## Finding the share of O replaced by N that gives Si3SnO8 (Cmmm) a chosen lattice parameter c

I wanted to know at which share of O replaced by N the lattice parameter c of Si3SnO8 (Cmmm) reaches 5.7151 Å, within 0.0010 Å. I answered this with calculations using SevenNet-l3i5+D3(BJ) in SevenNet 0.13.0. Only the settings 0, 3.12, 6.25 and 12.5 % are open to calculation here.

A first calculation at 3.12 % gives 5.7023 Å. The value is too low. With a single run the direction is not yet clear, so I tried 12.5 % next, which gives 5.7180 Å.

Since the target falls between the results at 3.12 % and 12.5 %, the next run was at 6.25 %, between the two. The result is 5.7145 Å. This is within the tolerance, so I ended the search here.

The table below records every run, in the order in which I performed them.

<table>
<tr><th>share replaced (%)</th><th>c (Å)</th></tr>
<tr><td>3.12</td><td>5.7023</td></tr>
<tr><td>12.5</td><td>5.7180</td></tr>
<tr><td>6.25</td><td>5.7145</td></tr>
</table>